### Finding the right biaxial strain in the (001) plane for the volume per atom of Mg2ZnCdO4 (P4/mmm)

The question was at which biaxial strain in the (001) plane the volume per atom of Mg2ZnCdO4 (P4/mmm) reaches 10.004 Å³, to within 0.040 Å³. I've tried to answer it with LDA calculations in VASP 6.6.1. I should mention that I'm limited to -3, -1.5, 0, +1.5 and +3 %, and runs at any other setting aren't possible.

The first run, at 0 %, gave 10.322 Å³. Because stretching a crystal usually gives it more volume, a value that is too high tells you which side of the range to search. I therefore went to -1.5 % and got 10.151 Å³.

Fitting a straight line to the last two runs points to about -2.8 %. The run at -3 %, as close to that as the settings allow, gave 9.988 Å³. That falls within the tolerance, so no further runs were needed.